Sought: a crystal among 10 crystals that contain nitrogen whose band gap is 0.920 eV, within 0.200 eV. The band gap is obtained with LDA in GPAW, for one candidate at a time. The crystal structures had been relaxed with HSE06 before these calculations. The following table gives the known mean atomic mass of each candidate.

```
candidate          mean atomic mass (u)
ZnSiN2 (Pna2_1)                      30
CdCN2 (R-3m)                         38
ScAlN2 (P4/mmm)                      25
AlN (rock salt)                      20
MgWN2 (P6_3/mmc)                     59
HfGeN2O (Cc)                         59
Sc5GaN6 (C2/m)                       32
Li2SeC2SN2 (Pm)                      22
Ba3ZnN2O (P4/mmm)                    74
SiC2N4 (Pn-3m)                       15
```

A trend known from earlier results for crystals that contain nitrogen was used: a higher mean atomic mass mostly goes with a smaller band gap.

1. Ba3ZnN2O is calculated first. A band gap of 0.292 eV is obtained.
2. The last value lies below the target. Moving to a lower mean atomic mass, MgWN2 (59 u) is calculated, and 1.035 eV is obtained.

The target of 0.920 eV is matched within the tolerance by this crystal, and the search was closed after two runs.